### Adjusting the pressure to set the change in volume per atom of TiSiO4 (P-3m1)

In this section, the pressure was sought at which the change in volume per atom of TiSiO4 (P-3m1) reached −1.7 % to within 0.2 %. The runs were made with PBE in Quantum ESPRESSO 7.5. Calculations could be performed at 2, 4, 6 and 8 GPa, and at these settings alone.

The search began at 8 GPa, where the value came out at −6.3 %. A value that was too low came from the first run, which had used the outermost setting. This left settings on a single side, and the run with 4 GPa that came next gave −3.4 %. A straight line through the two most recent runs met the target at roughly 1.7 GPa. Since 2 GPa was the nearest available setting, it was taken next. It gave −1.8 %. This result met the target of −1.7 % within the tolerance, which ended the search after three runs.